### Setting the biaxial strain in the (001) plane to match a wanted in-plane stress for TiSiO4 (F-43m)

Goal of this workflow: an in-plane stress of −1.4 GPa (within 0.1 GPa) for TiSiO4 (F-43m), reached by adjusting the biaxial strain in the (001) plane. Each run is a rigid-ion Morse calculation in LAMMPS 22 Jul 2025. Only the following settings are available for runs: -1.5, -0.75, +0.75 and +1.5 %.

Our first setting is +1.5 %, which gives 1.3 GPa. We know that more stretching needs more tensile stress. With the current value too high, the workflow steps to +0.75 % and obtains 0.7 GPa.

The last two results, joined by a straight line, point to about −1.87 %. Running at the nearest available setting, −1.5 %, gives −1.4 GPa. This meets the target within the tolerance. The search took three runs in total.